**Search over thickness of a film with (001) faces for a prescribed minimum direct gap of Cu2S (P4_32_12)**

The aim here is to find the thickness of a film with (001) faces for which Cu2S (P4_32_12) has a minimum direct gap of 1.903 eV, to within 0.040 eV. Calculations were carried out with VASP at the r2SCAN level. Runs are available at 5.2, 7.8, 10.4 and 13 Å and at no other settings.

At 10.4 Å, the calculated value is 1.268 eV. This is too low, and since a single run does not indicate which direction to take, a second run was performed at 7.8 Å. It gives 1.491 eV. The last step went in the right direction but not far enough, so the next run was made further on, at 5.2 Å. It gives 1.919 eV. With the target of 1.903 eV now matched within the tolerance, the search ends after three runs.